Exercise: at which strain along [0001] under uniaxial stress does the transverse strain of BaInAuAs2 (P3m1) reach -0.34 %, within 0.05 %? Calculations with rev-vdW-DF2 in VASP answer this. The available settings are limited to -3, -1.5, +1.5 and +3 %.

A first run at +1.5 % yields -0.25 %.

So far the result is too high, and a crystal that is stretched in one direction usually shrinks across it. This points to +3 %, which gives -0.49 %.

Neither +1.5 % nor +3 % is within the tolerance, although -0.34 % lies between their results. Of the two, +1.5 % is closer, with -0.25 %. Straight-line interpolation puts the target at about +2.1 %.